At what strain along [010] under uniaxial stress does the volume per atom of Zr3Hf5N8 (Cm) reach 11.41 Å³, to within 0.01 Å³? This is answered with a series of PBEsol calculations in VASP. Runs are possible at -3, -2, -1 and 0 % and at no other setting.

The first run, at 0 %, gives 11.50 Å³.

At this point the result is too high. It is known that stretching a crystal usually gives it more volume, so the search moves to −2 %, obtaining 11.41 Å³. With this value inside the tolerance, the workflow finishes.